# Finding a crystal with a wanted mean nearest-neighbour distance among crystals that contain gold

Which of 10 crystals that contain gold has a mean nearest-neighbour distance of 2.772 Å, within 0.020 Å? The mean nearest-neighbour distance is calculated with PBEsol in VASP, one candidate at a time. The known mean atomic masses of the candidates are listed below.

```
candidate     structure  mean atomic mass (u)
Cu2AuSbO4          P2/m                 63.73
GaAuTe2             R3m                130.47
Ni4CuAuSn2         Amm2                 91.59
In2Ag2Au3Sn3       C2/m                139.24
AuPt            WC type                196.03
BaAu5            P6/mmm                187.03
Au3Bi2            P-3m1                201.77
In4AgAu          P4/mmm                127.35
Au2GeSe3           Imm2                117.25
LaZrCoAu           Amm2                121.51
```

For crystals that contain gold, earlier results show that the mean nearest-neighbour distance is mostly larger when the mean atomic mass is higher, so the next candidate is chosen with that in mind.

Calculated first, BaAu5 gives a mean nearest-neighbour distance of 2.886 Å. The result is too high. Next is In2Ag2Au3Sn3, whose mean atomic mass is lower at 139.24 u, and it gives 2.785 Å. It is therefore the crystal that was sought, and no further candidates need checking.